## Setting the change in volume per atom of PtTeSe (P3m1) by varying the pressure

We search for the pressure that sets the change in volume per atom of PtTeSe (P3m1) to -0.648 % within 0.090 %. Each run uses PBE+D3(BJ) in VASP. Calculations are available only at 0.5, 1, 1.5 and 2 GPa.

The initial setting is 1.5 GPa. It yields -1.920 %. The first value is too low. To learn which way to move, we run at 1 GPa. This gives -1.312 %.

The last two runs define a straight line. This line meets the target at about 0.45 GPa. We use 0.5 GPa, the nearest available setting, and obtain -0.673 %. This agrees with the target within the tolerance, and the search ends.

The full sequence of runs is summarized below.

| pressure (GPa) | change in volume (%) |
|---|---|
| 1.5 | -1.920 |
| 1 | -1.312 |
| 0.5 | -0.673 |